### Adjusting the volume per atom of ZrHfTiN3 (Imm2) by varying the biaxial strain in the (001) plane

A search was made for the biaxial strain in the (001) plane at which the volume per atom of ZrHfTiN3 (Imm2) equals 11.37 Å³ to within 0.02 Å³, using rev-vdW-DF2 as implemented in CP2K 2026.2. Only the settings -1.5, -0.75, 0, +0.75 and +1.5 % can be examined, as the runs are restricted to these values.

Starting at -1.5 %, the calculation gives 10.94 Å³. Because stretching a crystal usually gives it more volume, a result that is too low points to the side of the range where -0.75 % lies, and the run at that setting gave 11.05 Å³.

A straight line through the last two results reaches the target at about +1.43 %. The nearest available setting is +1.5 %, which gives 11.38 Å³. This lies within the tolerance, and the search ended there.